Substitution energy across a set of germanium-doped crystals

We search 10 germanium-doped crystals for a substitution energy of 2.672 eV, within 0.060 eV, calculating one candidate at a time with MACE-MPA-0 in MACE.

Values of the distance to the site's neighbours for all candidates were available from earlier calculations and are collected below.

| candidate | crystal structure | defect | mean distance to neighbours (Å) |
|---|---|---|---|
| Cu4SbAs | P4mm | Ge-doped, +2.25% biaxial strain in the (001) plane, cell of 24 atoms | 2.70 |
| ZnSnSb2 | I-42d | Ge-doped, cell of 32 atoms | 2.57 |
| AlInS3 | R3c | Ge-doped, cell of 30 atoms | 2.55 |
| NbAlCo2 | Heusler | Ge-doped, cell of 32 atoms | 2.57 |
| Al2InAsP2 | P3m1 | Ge-doped, cell of 24 atoms | 2.47 |
| AlGaInAs3 | Cm | Ge-doped, cell of 24 atoms | 2.56 |
| TiSb2 | I4/mcm | Ge-doped, cell of 24 atoms | 2.87 |
| Al4AsP3 | P-4m2 | Ge-doped, +1.5% biaxial strain in the (001) plane, cell of 32 atoms | 2.46 |
| AlGaInP3 | Imm2 | Ge-doped, cell of 30 atoms | 2.52 |
| SiN2 | Pa-3 | Ge-doped, cell of 24 atoms | 1.96 |

The choice is guided by earlier results for germanium-doped crystals, in which a larger distance to the site's neighbours mostly coincides with a lower substitution energy.

1. The search begins with Ge-doped AlInS3. Its substitution energy is 1.124 eV.
2. The result falls short of the target. The next candidate therefore has a smaller distance to the site's neighbours: Ge-doped SiN2 (1.96 Å), which gives 2.690 eV.

This result lies within the tolerance, so this crystal is the one looked for.